This example searches 13 crystals that contain bismuth for a maximum zone-centre phonon frequency without LO shift of 225.42 cm⁻¹, within 20.00 cm⁻¹. Using VASP 6.6.1 with PBEsol, we calculate the candidates one by one.

The table below lists the volume per atom of each candidate, taken from earlier calculations.

```
candidate     structure  volume per atom (Å³)
MgNiBi     half-Heusler                  19.7
ScAlBi2O6           R-3                  12.1
Ga2BiAs            P3m1                  27.0
CsK2Bi          Heusler                  41.2
TaPb2BiO6          Amm2                  16.6
NaBi3        Cu3Au type                  29.1
In2BiSb             R3m                  36.3
VFeBi      half-Heusler                  16.7
Ba2BiAsO6         Fm-3m                  14.4
AlGaBiP            Pmm2                  25.5
CsBi             P4/mmm                  38.0
ThBiSe           P4/nmm                  27.2
ZnPbBi2O6            R3                  14.1
```

For crystals that contain bismuth, a larger volume per atom has mostly gone together with a lower maximum zone-centre phonon frequency without LO shift in earlier results. We use this to decide which candidate to try.

The search starts with Ba2BiAsO6, which gives 679.39 cm⁻¹.

This is above the target. A larger volume per atom should help. NaBi3 has a volume per atom of 29.1 Å³, and its result is 138.56 cm⁻¹.

Joining the last two results with a straight line points to a volume per atom near 26.7 Å³. The closest remaining candidate is Ga2BiAs, at 27.0 Å³, which yields 239.76 cm⁻¹.

That is close enough to 225.42 cm⁻¹, and the search ends with this crystal.